The question considered is which of 11 films that contain tungsten reaches a density of states near the Fermi level of 0.70 states/eV per atom, with a tolerance of 0.03 states/eV per atom. The density of states near the Fermi level is computed candidate by candidate, with PBEsol in the unnamed code. Each candidate's mean nearest-neighbour distance has already been calculated. The values are given in the table below.

```
candidate	crystal structure	film	mean nearest-neighbour distance (Å)
WMo5(100)	P2/m	5.4 Å	2.512
WMoN2(100)	Pmm2	4.3 Å	2.081
Ta3W5Mo2(100)	–	8 Å, Mo at the surface	2.662
W5Mo2(100)	Fmmm	4.7 Å	2.543
CrW2MoN4(010)	Cm	4.2 Å	2.012
YWO4(010)	Cmmm	10.3 Å	1.993
Nb5W2(100)	I4/mmm	4.8 Å	2.634
WMo3C4(100)	Imm2	5.8 Å	2.079
Ta4W(100)	–	7 Å, Ta at the surface	2.702
TaNbW(001)	–	10 Å, Ta at the surface	2.719
NbW(010)	Cmmm	9.0 Å	2.715
```

In earlier results for films that contain tungsten, the density of states near the Fermi level was mostly higher when the mean nearest-neighbour distance was larger. This tendency is used to select among the candidates.

1. The first calculation, for NbW(010), yields 0.84 states/eV per atom.
2. As the result exceeds the target, the next candidate should have a smaller mean nearest-neighbour distance. WMo5(100), with 2.512 Å, yields 1.22 states/eV per atom.
3. For WMo5(100), the value departed from the target against expectation, which indicates that the mean nearest-neighbour distance is not the only relevant factor. To bring the result down, a crystal with a smaller mean nearest-neighbour distance is chosen, namely YWO4(010) at 1.993 Å, and it yields 0.51 states/eV per atom.
4. A straight line through the last two results puts the target at a mean nearest-neighbour distance of about 2.132 Å. Of the remaining candidates, WMoN2(100) comes nearest (2.081 Å) and gives 0.70 states/eV per atom.

The search therefore ends with this crystal, having required four runs in total.